For SrO (rock salt), the biaxial strain in the plane normal to [111] is to be found at which the volume per atom equals 16.59 Å³ within 0.04 Å³. To this end, a series of calculations is performed in the unnamed code with PBEsol. Runs were possible at -2.08, -1.25, -0.83, 0, +1.25, +1.67, +2.08 and +2.5 % only, and the discussion below is confined to these settings.

At 0 %, the initial calculation yields a value of 16.80 Å³. At -1.25 %, the calculation gives 16.52 Å³. This setting was selected because the preceding value was too high and because stretching a crystal usually gives it more volume. The straight line defined by the last two results crosses the target at roughly -0.94 %. The run at -0.83 %, the nearest setting, gives 16.62 Å³. With this result, the target of 16.59 Å³ is met within the tolerance, and the search concludes after three runs.